**Share of Se replaced by S as a means of setting the mean nearest-neighbour distance of Na2MgSe2 (P-4m2)**

At which share of Se replaced by S does the mean nearest-neighbour distance of Na2MgSe2 (P-4m2) reach 2.666 Å, within 0.003 Å? This was determined by MACE-MPA-0 calculations in MACE. The available settings are limited to 0, 25, 50, 75 and 100 %.

The value obtained at 50 %, the starting point, is 2.690 Å.

A second run at 100 % is needed to find the direction, since the value so far is too high. It returns 2.665 Å. This result is close enough to the target, within the stated tolerance, and the search ends at this point.